We want to find the biaxial strain in its plane at which WMoO6 (single layer) has a film height of 6.547 Å, give or take 0.020 Å. The runs use PBE in GPAW 26.7.0. For this question the available settings are -2, -1, 0, +1 and +2 %. Intermediate values cannot be run.

Our starting point is 0 %, which gives 6.468 Å.

The value is below the target. With only one point we cannot tell the direction, so we try −1 % next and get 6.559 Å.

This meets the target of 6.547 Å within the tolerance, so no further runs are needed.

An interpolation between the runs suggests that exactly 6.547 Å lies at about −0.87 %.